We look for a crystal among 10 crystals of space group P4/mmm whose basal-plane product of resistivity and mean free path is 5.88 ×10⁻¹⁶ Ω m², within 0.30 ×10⁻¹⁶ Ω m². The basal-plane product of resistivity and mean free path is calculated with r2SCAN, using VASP 6.6.1, for one candidate after the other.

The table below collects the volume per atom of the candidates, taken from earlier calculations.

```
candidate  volume per atom (Å³)
TaNbC2                   11.194
Ru3WSi2                  13.129
LiCu                     12.565
Sc2GaAg                  19.464
PdRh                     14.356
TiAg3                    17.120
TiTaAl2                  16.328
TaNbP2                   16.134
La2CuAg                  25.864
IrRu                     13.916
```

Earlier results for crystals of space group P4/mmm show that those with a larger volume per atom mostly have a larger basal-plane product of resistivity and mean free path. We use this to guide the choice of the next candidate.

The search starts with La2CuAg, which gives 11.34 ×10⁻¹⁶ Ω m².

The value lies above the target. We therefore choose a crystal with a smaller volume per atom, namely TiAg3 (17.120 Å³), which gives 8.21 ×10⁻¹⁶ Ω m².

Too high. The next choice is IrRu, with a smaller volume per atom of 13.916 Å³, and it yields 3.91 ×10⁻¹⁶ Ω m².

Drawing a straight line through the previous two points, the target should be near a volume per atom of 15.384 Å³. The nearest remaining candidate is TaNbP2, at 16.134 Å³, which gives 5.79 ×10⁻¹⁶ Ω m².

With a result this close to 5.88 ×10⁻¹⁶ Ω m², this crystal is the answer, found after four runs.